Target: a band gap of 0.71 eV, with a tolerance of 0.07 eV, from a pool of 11 crystals that contain indium. We calculate candidates one by one with PBE in GPAW.

The table shows the mean nearest-neighbour distance of every candidate, taken from earlier calculations.

| candidate | structure | mean nearest-neighbour distance (Å) |
|---|---|---|
| AlGa2InSb3As | Cm | 2.6265 |
| LiInS2 | I-42d | 2.4681 |
| YSc2InN4 | Cmmm | 2.3183 |
| Sc2AlInN4 | Cmmm | 2.1820 |
| Al3In3Bi3As2P | Cm | 2.5660 |
| AlIn2P3 | I-4m2 | 2.4852 |
| Al3InP4 | P-43m | 2.4153 |
| ZnIn4HgS8 | F-43m | 2.5354 |
| Li2InAu | F-43m | 2.8331 |
| AlGaInAs3 | P3m1 | 2.5207 |
| Al3InSb4 | Amm2 | 2.7091 |

In earlier results for crystals that contain indium, the band gap was mostly smaller where the mean nearest-neighbour distance was larger. This tells us which candidate to try next. For Sc2AlInN4, the first candidate, the band gap is 0.96 eV. That is too high, so the next pick has a larger mean nearest-neighbour distance: YSc2InN4, at 2.3183 Å. It gives 0.81 eV. The linear estimate from the last two results is a mean nearest-neighbour distance of about 2.4092 Å. Of those left, Al3InP4 is nearest at 2.4153 Å: 1.79 eV. That run for Al3InP4 moved away from the target. Mean nearest-neighbour distance does not settle it by itself, and we carry on. Since that is too high, we choose Al3InSb4, with a larger mean nearest-neighbour distance of 2.7091 Å, and obtain 0.74 eV. This is the crystal we were after, found after four runs.